For CaMg2BiP (P3m1), we search for the biaxial strain in the (11-20) plane that brings the maximum zone-centre phonon frequency without LO shift to 297 cm⁻¹, within 1 cm⁻¹. Each run uses MACE-MPA-0+D3(BJ) in MACE 0.3.16. Only the settings 0, +1.2, +2.4 and +3.6 % are available for a run, and the search stays within them.

Starting at 0 %, we find 304 cm⁻¹. The search starts at the end of the available range, but the value there is too high. As a result, every remaining candidate lies on one side, and +1.2 % comes next. It yields 297 cm⁻¹. This meets the target of 297 cm⁻¹ within the tolerance, after two runs in total.